Objective: find the share of In replaced by Ga at which the Poisson's ratio of InP (zinc blende) reaches 0.2720 within 0.0030. Each run is a PET-MAD-S 1.6+D3(BJ) calculation in UPET 0.3.1. Runs are available only at the following settings: 0, 25, 50, 75 and 100 %.

At 25 %, the calculated value is 0.2841.

Since the value exceeds the target and a single point gives no slope, a run at 75 % follows. Result: 0.2593.

Assuming a linear dependence between the last two runs gives 49 %. The closest setting available, 50 %, yields 0.2738.

This value lies within the tolerance around the target of 0.2720, so the search stops here.